**Finding the thickness of a film with (11-20) faces that gives ZnSiN2 (P3m1) a chosen minimum direct gap**

We look for the thickness of a film with (11-20) faces that gives ZnSiN2 (P3m1) a minimum direct gap of 1.46 eV, to within 0.01 eV. Each run is an r2SCAN+D3(BJ) calculation in the unnamed code. Only a limited set of settings is available. It consists of 4.6, 7.7, 10.7 and 13.8 Å.

Run one is at 10.7 Å. It yields 1.33 eV. Below target. To learn which way to move, a second run is made at 13.8 Å. It gives 1.27 eV. This step made things worse. A run on the other side, at 4.6 Å, gives 1.46 eV. Close enough. The target of 1.46 eV is reached, and the search ends after three runs.